Our task concerns AlGa2In3P6 (Cm). We look for the strain along [100] under uniaxial stress at which its minimum direct gap is 1.352 eV, within 0.006 eV. The calculations use r2SCAN and run in VASP. Keep in mind that only a few settings are available. They are -1, 0, +1 and +2 %.

Our starting point is 0 %. There the calculation gives 1.396 eV. The target is lower than this. With only one run, the direction is unknown. So we also calculate at −1 %, which yields 1.421 eV. Draw a straight line through the last two runs. It reaches the target at about +1.8 %. The nearest available setting is +2 %, which gives 1.296 eV. A straight line through the two latest points crosses the target at roughly +0.7 %. So we go to +1 %, the nearest setting. This gives 1.355 eV. This result is within the tolerance. No more runs are needed.